# Selecting from sheets that contain tellurium by interlayer binding energy

Among 14 sheets that contain tellurium, we look for an interlayer binding energy of 0.177 J/m² within 0.020 J/m², computing each candidate with MACE-MPA-0+D3(BJ) in MACE 0.3.16. Before the search starts, we list the layer spacing of each candidate from earlier calculations.

| candidate | form | layer spacing (Å) |
|---|---|---|
| Bi2Te2Se | turned 180°, Te over Te | 11.029 |
| BiSbTe3 | parallel, Te over Te | 11.277 |
| Ga2TeSe | turned 180°, Te over a hollow | 7.963 |
| WTeSe | turned 180°, Se over a hollow | 6.571 |
| BiSbTe2Se | turned 180°, Te over Sb | 10.096 |
| WTeS | turned 180°, S over a hollow | 6.429 |
| BiSbTeSe2 | parallel, Se over Se | 10.645 |
| Sb2Te2Se | turned 180°, Te over Sb | 9.910 |
| GaTe | parallel, Te over a hollow | 8.061 |
| GaInTeSe | turned 180°, Te over a hollow | 8.261 |
| ScSbTeSe2 | parallel, Te over a deeper Se | 9.511 |
| Sb2Te3 | parallel, Te over Sb | 10.277 |
| HgPbTe2 | parallel, Te over Te | 9.024 |
| Bi2Te3 | turned 180°, Te over Te | 11.336 |

Among sheets that contain tellurium, a larger layer spacing has mostly gone together with a lower interlayer binding energy in earlier results, and the search makes use of this.

For GaInTeSe, the first candidate, we obtain an interlayer binding energy of 0.281 J/m². The result lies above the target. We move to a larger layer spacing and choose HgPbTe2 (9.024 Å), which yields 0.187 J/m². The result lies within the tolerance. We take this crystal as the answer and end the search.